The question addressed here is at which pressure the lattice parameter c of Al2Ni2CuPt (P-4m2) equals 5.389 Å to within 0.005 Å. Calculations with PET-OMat-S in UPET are used to answer it. The available runs are restricted to the settings 0, 5, 10 and 20 GPa.

The first run, at 20 GPa, gives 5.454 Å. Because the initial run was made at the extreme setting and its value was too high, the search could continue in one direction only. At 10 GPa the value is 5.388 Å. With this result the target of 5.389 Å is met within the tolerance, and the search ends.